Calculations with PET-MAD-S 1.6 (UPET) were run on one candidate after the other to find which of 13 crystals of space group R3m that contain nitrogen has a bulk modulus of 232 GPa, with a tolerance of 6 GPa.

Each candidate's formation energy has been obtained in earlier calculations. The values are summarised in the following table.

| candidate | formation energy (eV/atom) |
|---|---|
| HfVSiN | -0.8746 |
| ZnSnN2 | -0.0179 |
| B4As2PN | -0.0542 |
| Tl3S3N | 0.0122 |
| ZnSiN2 | -0.6891 |
| B2PN | -0.3341 |
| ZnGeN2 | -0.1874 |
| HfTi4CN4 | -1.8076 |
| TiTaNb2N4 | -1.3330 |
| Si2PbN4 | -0.1804 |
| Al4AsP2N | -0.6396 |
| Zr2TaNb2N5 | -1.4574 |
| HfTiN2 | -1.6577 |

In earlier results for crystals of space group R3m that contain nitrogen, a higher formation energy usually came with a lower bulk modulus. Candidates were selected with this in mind.

To begin, ZnSnN2 is taken, giving a bulk modulus of 140 GPa. Since the value falls short, a candidate with a lower formation energy comes next. That is HfVSiN (-0.8746 eV/atom), which gives 171 GPa. Below target. Next is Zr2TaNb2N5, chosen for its lower formation energy (-1.4574 eV/atom), with the result 232 GPa. The search thus ends with this crystal, which meets the target within the tolerance.